Matching a target formation energy within crystals that contain indium

To find a crystal among 14 crystals that contain indium with a formation energy of -0.38 eV/atom to within 0.02 eV/atom, sequential AM05 calculations were carried out in SIESTA 5.4.2. The table below gives the known mean atomic mass of each candidate.

| candidate | mean atomic mass (u) |
|---|---|
| AlIn2Cu3O6 (C2/m) | 45 |
| Al2GaInTe4 (I222) | 94 |
| InSn (NiAs type) | 117 |
| In2SbP (R3m) | 96 |
| In2Au3Sn (C2/m) | 157 |
| GaInAg9Bi (P3m1) | 114 |
| InAuPd2 (P-3m1) | 131 |
| Ga3In5S8 (C2) | 65 |
| InCuSeS (P-4) | 72 |
| TiInCN (P4/mmm) | 47 |
| In2Au (antifluorite) | 142 |
| InAgSb2 (C2/m) | 117 |
| GaIn3AsP3 (Pmm2) | 73 |
| GaIn4As4P (I-4m2) | 86 |

Candidates were chosen according to earlier findings for crystals that contain indium, in which a higher mean atomic mass mostly accompanied a higher formation energy. The first candidate was In2SbP, with a calculated formation energy of -0.11 eV/atom. Since the value exceeded the target, the next candidate was chosen with a lower mean atomic mass. The calculation for InCuSeS (72 u) yielded -0.41 eV/atom. The last two results, joined by a straight line, pointed to a mean atomic mass of about 74 u. Among those left, GaIn3AsP3 was closest at 73 u, and it gave -0.24 eV/atom. The search terminated after three runs without identifying the wanted crystal. Its mean atomic mass was constrained by the results and the guiding rule to lie between 72 u and 73 u, yet the untried candidates all lay outside this range. The result closest to it was -0.41 eV/atom, obtained for InCuSeS.